# Finding the pressure that gives Al3Ga3WO12 (R3) its wanted mean nearest-neighbour distance

For Al3Ga3WO12 (R3), we search for the pressure that yields a mean nearest-neighbour distance of 1.886 Å within 0.001 Å, running PBEsol calculations in VASP. Only the settings 0, 3, 6 and 9 GPa enter the calculations, so the answer must come from among them.

A first run at 0 GPa returns 1.892 Å.

The value so far is too high. Since pressure usually brings the atoms closer together, the search moves to 3 GPa, which gives 1.885 Å.

This is within the tolerance of the target value, so the search ends.

From an interpolation between the runs, exactly 1.886 Å falls at about 2.57 GPa.